## Share of Si replaced by Ge required for a target Debye temperature in Si (diamond)

A target Debye temperature of 389 K, with a tolerance of 3 K, is set for Si (diamond). The required share of Si replaced by Ge is located by calculations with Tersoff in LAMMPS. The available settings are limited to 0, 12.5, 50, 87.5 and 100 %.

A first run is made at 87.5 % and gives 397 K. The value lies above the target. To establish the direction, a further run is made at 50 %, which gives 453 K. The last step went the wrong way, so 100 %, on the other side, is run next. It gives 383 K. Neither 87.5 % nor 100 % gives a result within the tolerance, although the target of 389 K lies between them and no setting exists between the two. The best of them is 100 %, at 383 K. A straight line between their results meets 389 K at about 95 %.